Step by step: reaching a chosen band gap in Mg4SiSnO8 (F-43m) by changing the biaxial strain in the (001) plane

Here we search for the biaxial strain in the (001) plane that gives Mg4SiSnO8 (F-43m) a band gap of 3.53 eV, with a tolerance of 0.02 eV, by running r2SCAN calculations in VASP. Before these calculations, the crystal structures had been relaxed with a different method, PBE. Runs are available at -1.5, 0, +1.5 and +3 % and at no other settings.

A first calculation at -1.5 % yields 3.76 eV. The value from the first run, made at the end of the range, is too high. The remaining settings all lie on one side, so +1.5 % comes next. It yields 3.54 eV. This lies within the tolerance, so we are done.